# Reaching a set band gap in GaBO3 (R-3c) by adjusting the biaxial strain in the (10-10) plane

This section searches for the biaxial strain in the (10-10) plane at which GaBO3 (R-3c) has a band gap of 4.38 eV, within 0.03 eV. The runs use r2SCAN in the unnamed code. At present, the runs are limited to 0, +1, +2 and +3 %.

The first run, at 0 %, gives 5.03 eV. With the first run at an extreme setting and a result above the target, there is no room to go further out. The search continues with +2 % and obtains 4.62 eV. By a linear estimate from the last two runs, the target lies at about +3.2 %. Running at +3 %, the nearest available setting, gives 4.37 eV. With 4.37 eV at +3 %, the target of 4.38 eV is met, and the search ends after three runs.

In the order in which they were made, the runs described above are as follows.

```
strain (%)  band gap (eV)
0                    5.03
2                    4.62
3                    4.37
```